For H5C9Cl (P-1), the pressure that gives an effective hole mass of 1.631 mₑ within 0.080 mₑ is determined with r2SCAN+rVV10, using VASP 6.6.1. Before these calculations, the structures were relaxed with r2SCAN+D3(BJ). Runs are restricted to 0, 2, 4 and 6 GPa.

The initial calculation is performed at 0 GPa and yields 3.175 mₑ. The first run was made at one end of the available settings, and its value was too high. Only settings on one side remain, so 4 GPa was run next. It gave 1.881 mₑ. The last step went the right way but not far enough, so 6 GPa, further on, is run next. It gives 1.663 mₑ. This lies within the tolerance of the target, and the search is stopped here.